Goal: the strain along [0001] under uniaxial stress that brings the uniaxial stress of CoNiTe2 (P-3m1) to 2.645 GPa, within 0.300 GPa. Each run is a calculation with SevenNet-l3i5 in SevenNet. The setup allows runs at -2, -1, +1 and +2 %, with no settings in between or beyond these.

Starting at −2 %, the calculation gives −3.241 GPa. The value so far is too low. Since more stretching needs more tensile stress, the next run moves to +1 %, which gives 1.404 GPa.

Linearly, the last two runs point to about +1.8 %. The run at +2 %, as close as the settings allow, gives 2.669 GPa. That is close enough to the target of 2.645 GPa, and the search stops after three runs.